# Screening crystals of four elements by mean nearest-neighbour distance

We want to find, among 12 crystals of four elements, a crystal whose mean nearest-neighbour distance is 2.560 Å, allowing 0.020 Å. The mean nearest-neighbour distance is calculated for one candidate after another with SevenNet-0 in SevenNet. For every candidate we already have the mean atomic mass, and the table gives it.

```
candidate,structure,mean atomic mass (u)
Ti2AlCuO6,P4/mmm,28.2
ZrTiPb2O6,I4mm,64.9
AlGaSbP,Pm,62.4
MgCdTeS,R3m,74.1
K2NbSbO6,Fm-3m,38.9
Sc2GaInSe6,R3,74.8
Nb3Mo2CN4,Amm2,53.9
Mn6SiSnC2,P4/mmm,50.0
Mn2FeSnC,P4/mmm,59.3
Al3Ga3In2N8,Cm,39.5
Mg6Zn3CdO10,Pm,30.7
GaMo4P2C,P-3m1,65.9
```

We are guided by earlier results for crystals of four elements, in which those with a higher mean atomic mass mostly show a larger mean nearest-neighbour distance.

We start with Mn6SiSnC2, which gives 2.051 Å. Too low. The next candidate, Sc2GaInSe6, has a higher mean atomic mass of 74.8 u and gives 2.656 Å. From a linear estimate based on the last two results, the target lies at a mean atomic mass of about 70.9 u. The nearest remaining candidate, MgCdTeS with 74.1 u, gives 2.573 Å. So this is the crystal in question, and no further candidates need to be checked.